**Worked example: the strain along [0001] under uniaxial stress at which Nb7Co6 (R-3m) reaches a given mean nearest-neighbour distance**

We wish to know the strain along [0001] under uniaxial stress at which the mean nearest-neighbour distance of Nb7Co6 (R-3m) comes to 2.5430 Å, give or take 0.0007 Å. Calculations with PET-MAD-S 1.6, carried out in UPET, will settle the question. Runs are available at -1, -0.5, 0, +0.5 and +1 % only, so the answer must be sought among these settings.

The first run, at 0 %, gives 2.5410 Å.

Our value is too low at this stage. Since stretching a crystal usually moves its atoms apart, the next setting to try is +0.5 %, and it gives 2.5443 Å. The neighbouring settings 0 % and +0.5 % give results on either side of the target of 2.5430 Å, and neither is within the tolerance. Of the two, +0.5 % comes closer, with 2.5443 Å. If the result varied linearly between them, the target would be reached at about +0.30 %.